### Which biaxial strain in the (001) plane brings BaTiO3 (cubic perovskite) to the target in-plane stress?

Using PBEsol in VASP, we look for the biaxial strain in the (001) plane at which BaTiO3 (cubic perovskite) has an in-plane stress of -5.6 GPa, give or take 0.5 GPa. We can only run the calculation at -1.5, -0.75, +0.75 and +1.5 %.

To begin with, we calculate at +1.5 % and get 4.8 GPa. With the value too high at this point, the physics helps: more stretching needs more tensile stress. Following that, the next setting is -0.75 %, which gave -2.7 GPa. A linear estimate based on the last two runs gives about -1.62 %. The closest available choice is -1.5 %, which yields -5.7 GPa. This meets the target of -5.6 GPa within the tolerance, so no further runs are needed.